Which share of O replaced by S brings the formation energy of Zr2HfTiO8 (C222) to -1.3995 eV/atom? We accept results within 0.1000 eV/atom. Each run is done with VASP at the PBEsol level. Runs can be done at 0, 25, 50, 75 and 100 % and nowhere else. Any answer has to come from one of these settings.

The first run, at 75 %, gives -1.6994 eV/atom.

Too low so far. We do not yet know which way to move, so we test 100 %. This gives -1.3937 eV/atom. The result falls within the tolerance. The search is done, with two runs in total.